Using the unnamed code with PBEsol, we calculate the density of 10 crystals of space group P-3m1 that contain arsenic, one at a time, looking for a value of 4.2 g/cm³ within 0.1 g/cm³. The following table gives the known mean atomic mass for each candidate.

```
candidate  mean atomic mass (u)
GaAl3As4                   56.3
NbMoAs2                    84.7
LaAl2As2                   68.5
BaCd2As2                  102.4
As2O3                      39.6
SrCa2As2                   63.5
BaMg2As2                   67.2
Mg3As2                     44.6
SrMg2As2                   57.2
CaMg2As2                   47.7
```

For crystals of space group P-3m1 that contain arsenic, previous calculations suggest that the mean atomic mass and the density tend to rise together. We choose the next candidate on that basis. The first candidate is Mg3As2, whose density comes out at 3.5 g/cm³. To bring the value up, we pick a crystal with a higher mean atomic mass: SrMg2As2, at 57.2 u. This gives 3.9 g/cm³. A straight line through the last two results puts the target at a mean atomic mass of about 66.7 u. Of the remaining candidates, BaMg2As2 comes nearest (67.2 u), and it gives 4.2 g/cm³. BaMg2As2 meets the target with 4.2 g/cm³, after three runs.